The question is which of 14 crystals that contain aluminium has a volume per atom of 15.7 Å³, within 0.7 Å³. We calculate the volume per atom one candidate at a time, with SevenNet-0 in SevenNet. For every candidate we already have the mean atomic mass, and the table gives it.

| candidate | structure | mean atomic mass (u) |
|---|---|---|
| ScAl2RuO6 | R3 | 29.6 |
| Al5As3P2 | R3m | 42.2 |
| Al3B5C | Amm2 | 16.3 |
| Al2In2BP5 | Cm | 44.9 |
| Al3Co2Rh | P-3m1 | 50.3 |
| TiTaAl4 | Imma | 56.1 |
| Hf3NbAl12 | Im-3m | 59.5 |
| AlIn4SbP4 | Cm | 73.2 |
| AlNi3 | P-3m1 | 50.8 |
| PrAlSn | I4_1md | 95.5 |
| La3AlO6 | R-3 | 54.0 |
| Al4In2Sb4AsP | P3m1 | 77.5 |
| ScAl2GaN4 | P4/mmm | 28.1 |
| Mn4AlGaB4 | C2/m | 36.0 |

For crystals that contain aluminium, earlier results suggest that where the mean atomic mass is higher, the volume per atom is mostly larger as well. That points us toward the next candidate.

1. We start with Hf3NbAl12, which gives 16.8 Å³.
2. Since the value is too high, we pick a candidate with a lower mean atomic mass. That is La3AlO6, at 54.0 u, which yields 15.5 Å³.

With this crystal the target of 15.7 Å³ is met, and the search ends after two runs.